The task is to pick out, from 13 crystals that contain tantalum, one with a density of states near the Fermi level of 0.254 states/eV per atom within 0.020 states/eV per atom. The candidates are calculated singly with r2SCAN in the unnamed plane-wave code.

Earlier calculations already give the volume per atom of each candidate, listed below.

```
candidate              volume per atom (Å³)
TaSb2 (I4/mcm)                       22.072
HfTaC2 (P-3m1)                       12.400
TaNiSi (half-Heusler)                14.867
TaRu3 (Cu3Au type)                   14.510
TiTaMo4 (Cmmm)                       16.005
TaInS2 (P6_3/mmc)                    20.999
HfTaNb2N4 (P-6m2)                    10.851
TaNbB2 (P-6m2)                       14.618
TaVS5 (I4mm)                         31.464
Ta2Nb4C3 (P-3m1)                     14.014
Ta2NbVN4 (Pmm2)                      10.290
ZrTaCN (R3m)                         11.658
ZrTaCu2 (P-6m2)                      16.163
```

For crystals that contain tantalum, past results suggest that a higher density of states near the Fermi level usually comes with a larger volume per atom. We pick candidates with that in mind.

We began with TaSb2, whose density of states near the Fermi level comes out at 0.557 states/eV per atom.

That is too high, so we moved to a crystal with a smaller volume per atom: TiTaMo4, at 16.005 Å³. It gives 0.555 states/eV per atom.

The result is above the target, so the next pick has a smaller volume per atom. That is Ta2NbVN4, with 10.290 Å³, and it gives 0.059 states/eV per atom.

Drawing a straight line through the two latest results, the target should sit at a volume per atom of roughly 12.537 Å³. Among those left, HfTaC2 is nearest at 12.400 Å³. Its result is 0.263 states/eV per atom.

So this is the crystal we were looking for, and the search ends after four runs.